Using r2SCAN in the unnamed plane-wave code, we search 8 films that contain zinc for one with an ionisation energy of 5.7 eV, allowing a deviation of 0.1 eV. Candidates are calculated one at a time. We start from the band gap of each candidate, which earlier calculations have already provided:

| candidate | crystal structure | film | band gap (eV) |
|---|---|---|---|
| ZnCdSe2(11-20) | R3m | 10.3 Å | 1.9 |
| MgZnTe2(110) | I-42d | 6.7 Å | 2.3 |
| ZnHgSe2(100) | Pna2_1 | 14.3 Å | 1.1 |
| ZnAlInO4(11-20) | R3m | 8.2 Å | 2.3 |
| MgZn2Hg2Te5(100) | I-4m2 | 6.7 Å | 1.2 |
| Zn2CdTe3(100) | I-4m2 | 8.8 Å | 2.1 |
| Mg2Zn4Te3S3(010) | Cm | 6.2 Å | 2.9 |
| Zn3CdO4(100) | – | 11 Å, Cd at the surface | 1.0 |

For films that contain zinc, a larger band gap has mostly gone together with a higher ionisation energy in earlier results, and this helps us decide which candidate to try.

The first candidate is Zn3CdO4(100), with an ionisation energy of 5.5 eV.

Since the result is below the target, we look for a larger band gap. MgZn2Hg2Te5(100), at 1.2 eV, gives 5.1 eV.

The result for MgZn2Hg2Te5(100) went the wrong way, despite the rule of thumb. The band gap alone does not settle the question, so we keep searching. Since the result is below the target, we look for a larger band gap. MgZnTe2(110), at 2.3 eV, gives 5.7 eV.

This crystal is the one we were looking for, so the search ends after three runs.